The question here concerns Rb2AgSbCl6 (Fm-3m): what biaxial strain in the (111) plane brings its volume per atom to 30.17 Å³, give or take 0.06 Å³? Calculations with PET-MAD-S 1.6, carried out in UPET, provide the answer. In answering it, we can draw only on calculations at -2.4, -1.2, 0, +1.2 and +2.4 %, the settings at which runs are possible.

The search opens with a run at 0 %, and the result is 29.99 Å³. The result up to this point is too low. It is known that stretching a crystal usually gives it more volume, so the setting has to be shifted accordingly, and with +2.4 % the calculation gives 30.54 Å³.

The linear estimate based on the two most recent runs is about +0.8 %. Since +1.2 % is the nearest setting available, we calculate there and find 30.27 Å³. In the end, no setting qualifies. The target of 30.17 Å³ falls between the results for the adjacent settings 0 % and +1.2 %, and both lie outside the tolerance. The closest result belongs to +1.2 %, namely 30.27 Å³, and linear interpolation between the two indicates that the target would be met at about +0.8 %.